Which of 10 crystals of space group P6/mmm has a bulk modulus of 131.0 GPa, within 4.0 GPa? The bulk modulus is calculated with MACE-MPA-0 in MACE, one candidate at a time. For each candidate, the mean nearest-neighbour distance is already available from previous calculations.

```
candidate	mean nearest-neighbour distance (Å)
CoRuSn2	2.653
LaGa2	2.787
LaMg2Al3	2.910
YCo3Ir2	2.606
ScCo5	2.459
Hf	2.955
Y3ScB8	2.116
CoAgRu2	2.536
ScRe6Ge6	2.602
LaAl3Pd2	2.752
```

Earlier results for crystals of space group P6/mmm show that those with a larger mean nearest-neighbour distance mostly have a lower bulk modulus. This guides the choice.

1. Starting with LaMg2Al3, the result is 56.8 GPa.
2. The value lies below the target. Next comes CoAgRu2, which has a smaller mean nearest-neighbour distance, namely 2.536 Å, and gives 131.1 GPa.

The result matches the target of 131.0 GPa within the tolerance. This crystal is the one looked for.